At what biaxial strain in the (0001) plane does SiGe2Sn (R3m) reach a mean nearest-neighbour distance of 2.4918 Å, within 0.0008 Å? Calculations with GFN1-xTB in tblite can answer that, as follows. Only the following settings can be run: 0, +0.8, +1.6 and +2.4 %.

The first run, at 0 %, gives 2.4811 Å. So far the result is too low, and because stretching a crystal usually moves its atoms apart, the search moves to +0.8 %. That run gives 2.4864 Å. Fitting a straight line to the last two runs gives roughly +1.62 %. Taking the nearest available setting, +1.6 %, the result is 2.4920 Å. That counts as a match for the target, and the search is finished after three runs.